### Finding a target band gap among crystals of space group Imm2

This section looks for a band gap of 2.270 eV, within 0.030 eV, among 9 crystals of space group Imm2. We compute the band gap of each candidate separately, with MGGAC in VASP. Before these calculations, the structures were relaxed with a different method, r2SCAN.

The table below gives the known mean atomic mass of each candidate.

| candidate | mean atomic mass (u) |
|---|---|
| Al5As4P | 47 |
| Al2Ga2InP5 | 46 |
| Ga3AsP2 | 58 |
| Al2Ga2InAs5 | 68 |
| Ga5As4P | 68 |
| Al3AsP2 | 36 |
| Al2Ga2InN5 | 38 |
| In5As4P | 90 |
| In3AsP2 | 80 |

In earlier results for crystals of space group Imm2, the mean atomic mass and the band gap mostly move in opposite directions. A higher mean atomic mass thus points to a smaller band gap. This guides the choice. The first candidate is Ga3AsP2. Its band gap comes out at 2.135 eV. Too low. The next candidate should have a lower mean atomic mass. Al5As4P, at 47 u, gives 2.277 eV. This is the crystal that was sought.